Search over pressure for a target Grüneisen parameter of TaB2 (P6/mmm)

The Grüneisen parameter of TaB2 (P6/mmm) was to be brought to 1.895, within 0.005, by choice of the pressure. The runs used PBEsol in VASP. The set of settings was fixed in advance at 0, 3, 6 and 9 GPa, so runs could be made at these values only.

The search began at 0 GPa, which gave 1.933. With the first run already at the end of the available settings and its result too high, only one side was left to search. The run at 6 GPa followed and gave 1.857.

A linear estimate from the last two runs put the target at about 3.0 GPa. The run was made at 3 GPa, the nearest available, and gave 1.896. This was within the tolerance, and the search ended after three runs.